Searching crystals of space group R-3m for a target band gap

The aim is to find, among 10 crystals of space group R-3m, a crystal whose band gap is 0.67 eV within 0.10 eV. We use WC in FLEUR MaX-R8.1 and calculate one candidate at a time. The structures used here come from an earlier relaxation with HSE06.

Each candidate's mean atomic mass is available in advance, as listed below.

| candidate | mean atomic mass (u) |
|---|---|
| AlCuO2 | 30.63 |
| NaGaO2 | 31.18 |
| GaAgO2 | 52.40 |
| InAgO2 | 63.67 |
| AuIrS2 | 113.33 |
| YCuO2 | 46.11 |
| CaZrN2 | 39.83 |
| CaHfN2 | 61.65 |
| Sn2SeS3 | 68.76 |
| KGaO2 | 35.20 |

In earlier results for crystals of space group R-3m, a higher mean atomic mass usually came with a smaller band gap. The search makes use of this.

1. For CaHfN2, the first candidate, the band gap is 0.42 eV.
2. Since the value is too low, we move to GaAgO2, which has a lower mean atomic mass (52.40 u). The result is 0.63 eV.

This is the crystal we were after, which ends the search after two runs.